Which of 10 crystals that contain hydrogen has an effective electron mass of 0.582 mₑ, to within 0.020 mₑ? To find out, the effective electron mass is calculated for one candidate at a time with PBE in FLEUR MaX-R8.1.

For each candidate, the minimum direct gap has already been calculated. Those values are as follows.

```
candidate   structure  minimum direct gap (eV)
BaSrH4         P4/mmm                    1.150
YH2Cl          P6/mmm                    1.240
Na2HCl           R-3m                    4.069
SrAgHSe        P4/nmm                    1.143
CsRb3H2Br2     I4/mmm                    3.006
CaMgH4         P2_1/m                    3.143
Na3HF2           C2/m                    4.270
LaH2Cl         P6/mmm                    2.517
Ag3HBr2         P-3m1                    0.648
Ag2HBr         P4/nmm                    1.253
```

Previous results for crystals that contain hydrogen suggest a useful rule: where the minimum direct gap is larger, the effective electron mass is mostly larger too. The search makes use of this. Beginning with Ag3HBr2, we obtain an effective electron mass of 0.261 mₑ. Since the value is below the target, a crystal with a larger minimum direct gap comes next. CsRb3H2Br2, whose minimum direct gap is 3.006 eV, yields 0.553 mₑ. A straight line through the last two points suggests a minimum direct gap near 3.240 eV. Of those left, CaMgH4 (3.143 eV) comes closest, and yields 0.781 mₑ. So the search stops short. Taken together with the rule that has guided it, the results so far place the wanted minimum direct gap between 3.006 eV and 3.143 eV, and not one of the candidates left to try lies there. Of everything calculated, CsRb3H2Br2 came nearest, with 0.553 mₑ.